To see where the band gap of LaScSi2O7 (C2) comes to 4.462 eV within 0.009 eV, I varied the biaxial strain in the (010) plane and calculated each case with PBE in VASP. Of all the settings, only 0, +0.8, +1.6 and +2.4 % are open to me for runs.

The first calculation was at +0.8 %. It came out at 4.532 eV. Since the value was too high and one run says nothing about the direction, I checked 0 % too and found 4.578 eV.

This made things worse, so I went the other way, to +1.6 %, and found 4.466 eV. That falls within the tolerance, so I did not need further runs. It took three runs in all.